Search among 13 crystals that contain aluminium for a minimum direct gap of 1.4 eV, within 0.1 eV. Method: revTPSS in VASP, one candidate per run. All crystal structures come from a prior relaxation with PBEsol.

The table lists the mean atomic mass of each candidate, known beforehand.

| candidate | mean atomic mass (u) |
|---|---|
| Sc2AlBiO6 (R3) | 42.2 |
| ScAl2GaO6 (R3) | 26.5 |
| YSc2Al3N6 (Cm) | 28.7 |
| YAlGa2N4 (P-42m) | 38.9 |
| AlSb (Pa-3) | 74.4 |
| GaAlP2 (R3m) | 39.7 |
| AlGaIn2Sb4 (Pmm2) | 101.7 |
| AlIn2P3 (Cc) | 58.3 |
| AlB3N4 (P-43m) | 14.4 |
| Al3InAs4 (Cm) | 61.9 |
| La2ScAlO6 (P4/mmm) | 44.6 |
| YAlGa2N4 (Pm) | 38.9 |
| Al2InAs2P (I-4m2) | 58.3 |

The choice relies on earlier results for crystals that contain aluminium: where the mean atomic mass is higher, the minimum direct gap is mostly smaller.

1. Starting with AlB3N4, the calculation gives 3.5 eV.
2. Above target. AlIn2P3, whose mean atomic mass is higher at 58.3 u, gives 1.6 eV.
3. A straight line through the last two results puts the target at a mean atomic mass of about 62.9 u. Nearest among those left: Al3InAs4 (61.9 u), giving 1.5 eV.

This crystal satisfies the search for 1.4 eV. Total: three runs.